Question: at which shear strain between [1-100] and [0001] does the mean nearest-neighbour distance of HfNb2CN2 (P3m1) reach 2.23 Å, within 0.01 Å? Answered with r2SCAN calculations in the unnamed plane-wave code. Calculations can be done at 0, +2.25, +4.5 and +6.75 % only.

First run at +2.25 %: 2.20 Å. Below target. To find the direction, a second run at +6.75 %: 2.15 Å. On a straight line through the last two runs, the target falls at about -0.4 %. The run at 0 %, closest to that, gives 2.23 Å. That is near enough to 2.23 Å, so the search ends after three runs.